At which share of Ga replaced by In does the lattice parameter a of AlGa3Sb4 (Amm2) reach 4.52 Å, within 0.01 Å? We answer this with PET-MAD-S 1.6 calculations in UPET 0.3.1. The settings available for the runs are 0, 33.3, 50, 83.3 and 100 %, and no others.

Run one is at 33.3 %. It gives 4.42 Å. Since the value is too low and one run cannot tell the direction, we also run at 0 %. The result is 4.35 Å. From the last two runs, a linear estimate points to 81 %. Rounding to the nearest available setting, we run at 83.3 % and obtain 4.52 Å. The value lies within the tolerance of the target, so no further runs are needed.